## Finding the biaxial strain in the (0001) plane that gives WMoSiC (P3m1) the wanted volume per atom

We're searching for the biaxial strain in the (0001) plane that gives WMoSiC (P3m1) a volume per atom of 12.998 Å³, plus or minus 0.030 Å³, by running PBE in VASP 6.6.1 at several settings. We can only run the calculation at a fixed set of settings, namely -2, -1, 0, +1 and +2 %.

At −1 %, the first calculation comes out at 12.503 Å³. The value so far is too low. We know that stretching a crystal usually gives it more volume, so the next setting should lie on the side that corrects this. That points to 0 %, which gives 12.675 Å³.

If we draw a straight line through the last two runs, it reaches the target at about +1.9 %. The nearest setting we can use is +2 %, and that gives 13.013 Å³. That is within the tolerance, so the search ends here, after three runs.

For reference, here is every run in the order it was made.

```
strain (%)  volume per atom (Å³)
−1                        12.503
0                         12.675
2                         13.013
```